We want the pressure at which the lattice parameter c of K2TaNbO6 (P4/mmm) reaches 7.88 Å, within 0.01 Å, and we find it with PBEsol calculations in VASP. We can only run calculations at 0, 2, 4 and 8 GPa, so those are the settings we have to work with.

The first run, at 2 GPa, gives 7.95 Å.

Right now we are too high. Here the physics helps: pressure usually shortens the lattice parameters. That points us to 8 GPa, which gives 7.88 Å.

That is within the tolerance, so we stop here after two runs.